**The density of Ge7C (P-43m) as a function of biaxial strain in the (111) plane: locating the target**

We want the biaxial strain in the (111) plane at which the density of Ge7C (P-43m) comes to 5.604 g/cm³, give or take 0.010 g/cm³, and we are finding it with r2SCAN in VASP. Runs are only possible at -1.6, -0.8, 0, +0.8 and +1.6 %.

Starting from -0.8 %, we get 5.533 g/cm³. Our current value is too low, and stretching a crystal usually lowers its density. That tells us which side to search, so the next setting was -1.6 %, giving 5.604 g/cm³. This meets the target of 5.604 g/cm³ within the tolerance, and the search is finished.